Finding the pressure that gives Si3N4 (P6_3/m) the minimum optical phonon frequency we want

The question here is simple: which pressure gives Si3N4 (P6_3/m) a minimum optical phonon frequency of 168.20 cm⁻¹, to within 0.50 cm⁻¹? We answer it step by step with PET-MAD-S 1.6 calculations in UPET 0.3.1. Each calculation has to use one of the settings listed here: 0, 4, 8 and 16 GPa.

At 0 GPa, the first run comes out at 179.35 cm⁻¹. Our first run sat at one end of the range of settings, and the value it gave was too high. The only way forward is towards the other end, so we try 8 GPa next and obtain 174.18 cm⁻¹. The last two runs define a straight line, which crosses the target near 17.3 GPa. The closest setting on offer is 16 GPa. It gives 168.49 cm⁻¹. This is near enough to 168.20 cm⁻¹, so we stop after three runs.